We search 11 crystals that contain zinc for a crystal with a band gap of 2.2 eV, accepting deviations up to 0.1 eV. Each candidate is calculated separately with PBEsol in VASP. Values of the formation energy from earlier calculations are available for all candidates and are listed below.

```
candidate               formation energy (eV/atom)
Zn4Pb4Te5S3 (P3m1)                          -0.303
ZnAg2SnTe4 (Ama2)                           -0.110
NaZnHCl2 (Pmmm)                             -0.958
Ca2ZnN2 (I4/mmm)                            -0.808
ZnGa2S4 (Ama2)                              -0.736
ZnHgSe2 (R3m)                               -0.402
ZnCdHg4Se6 (Cm)                             -0.328
Zn3Cd (Imm2)                                 0.081
Zn2Cd2TeSeS2 (P-42_1m)                      -0.564
CaZnC2O6 (R-3)                              -1.931
ZnTe (P6_422)                               -0.274
```

Among crystals that contain zinc, a higher formation energy has in earlier results mostly gone together with a smaller band gap. The search uses this to decide which candidate to try.

The first candidate is Zn3Cd, for which the band gap comes out as 0.0 eV. To raise the value toward the target, a crystal with a lower formation energy is chosen next: Ca2ZnN2, at -0.808 eV/atom, which gives 0.7 eV. This is too low, so the next candidate should have a lower formation energy. We choose CaZnC2O6, whose formation energy is -1.931 eV/atom, and obtain 4.0 eV. To bring the value down toward the target, a crystal with a higher formation energy is chosen next: NaZnHCl2, at -0.958 eV/atom, which gives 2.2 eV. This lies within the tolerance around the target of 2.2 eV, so this crystal is the one sought, found after four runs.